The aim is to find the thickness of a film with (010) faces at which Li2O (Pnma) has a mean nearest-neighbour distance of 1.8819 Å, within 0.0030 Å. The runs were made with r2SCAN in the unnamed plane-wave code. Runs are possible at 4.6, 6.2, 7.7 and 9.3 Å, and not at any setting in between.

A first run is made at 7.7 Å. It gives 1.8699 Å. With the result too low and only one point so far, a second run at 4.6 Å is needed. It yields 1.8173 Å.

The last step went the wrong way, so the next run is at 9.3 Å, on the other side. It gives 1.8804 Å. Since this falls within the tolerance, the search is complete after three runs.